The question is at which biaxial strain in the (001) plane the c-axis lattice thermal conductivity at 300 K of GeO2 (rutile) reaches 53.70 W/(m K), within 0.10 W/(m K). I answer it with PET-OMAD-S calculations in UPET 0.3.1. I can run the calculations only at the following settings: -1.6, -0.8, 0, +0.8 and +1.6 %.

At +0.8 %, the first calculation yields 50.09 W/(m K). The result falls short of the target. To see which way to move, I make a second run at 0 %, which gives 52.47 W/(m K).

The direction was right, but the step too short. At -1.6 %, further on, the result is 53.70 W/(m K). With this the target is met, and I close the search after three runs.